**The density of crystals that contain yttrium: a search for a set value**

Here we have 13 crystals that contain yttrium. We want one whose density is 6.489 g/cm³, give or take 0.200 g/cm³. The runs use PBE in VASP, one candidate at a time. We start from the mean atomic mass, which is known for all candidates:

```
candidate            mean atomic mass (u)
YMn6Ge2Sn4 (P6/mmm)                  79.9
Y2BeP2S (P-6m2)                      46.8
YScIn2N4 (P-1)                       52.4
YScN2 (P4/mmm)                       40.5
YMnBi2 (I4/mmm)                     140.5
YC6 (Pm-3m)                          23.0
YTlO3 (R32)                          68.3
YPb2BiO6 (Fm-3m)                     80.8
YTaN2F2 (P-4m2)                      56.0
Y2AlGaIn2N6 (Pm)                     49.0
YAl3In4N8 (Cm)                       46.3
Y2MgS4 (P-6m2)                       47.2
Y3Sc2AlN6 (P2/m)                     39.0
```

Earlier results for crystals that contain yttrium show a pattern. Those with a higher mean atomic mass mostly have a higher density. We use this to choose the next candidate.

The search begins with Y2MgS4, which gives 2.768 g/cm³. This is too low. So we pick a crystal with a higher mean atomic mass: YPb2BiO6, with 80.8 u. It gives 8.478 g/cm³. Linear estimate puts the mean atomic mass at about 69.1 u, so YTlO3 (68.3 u) is next. It gives 7.535 g/cm³. The straight line through the last two results reaches the target at a mean atomic mass of about 54.4 u, and YTaN2F2 (56.0 u) is closest among those left. It gives 7.421 g/cm³. This is too high. So we pick a crystal with a lower mean atomic mass: Y2AlGaIn2N6, with 49.0 u. It gives 6.608 g/cm³. So this is the crystal we were looking for.